Choosing the strain along [0001] under uniaxial stress at which AlGa2As2P (P3m1) attains a required volume per atom

We want the strain along [0001] under uniaxial stress at which AlGa2As2P (P3m1) has a volume per atom of 22.45 Å³, within 0.03 Å³. To find it, runs are made with MACE-MPA-0 in MACE 0.3.16. A run may be requested at -2.4, -1.2, 0, +1.2 and +2.4 %, but not at any other setting.

At +2.4 %, the starting point, the result is 22.89 Å³. So far the result is too high. Given that stretching a crystal usually gives it more volume, the setting on the side indicated is 0 %, and it yields 22.58 Å³.

A straight line through the last two runs reaches the target at about -1.0 %. The nearest available setting is -1.2 %, which gives 22.43 Å³. The value lies inside the tolerance, so the search finishes with three runs.